At which biaxial strain in the (100) plane does the density of Ga2PN (Pm) reach 5.09 g/cm³, to within 0.01 g/cm³? Calculations with MACE-MPA-0+D3(BJ) in MACE answer this. The choice is restricted to -2, -1, 0, +1 and +2 %.

First run at +1 %: the result is 4.92 g/cm³. So far the result is too low. It is known that stretching a crystal usually lowers its density. The search therefore moves to 0 %, which gives 4.98 g/cm³. On a linear estimate the target lies at about -1.8 %. The nearest setting that can be used is -2 %. It gives 5.09 g/cm³. That meets the target of 5.09 g/cm³ within the tolerance, so no further runs are needed.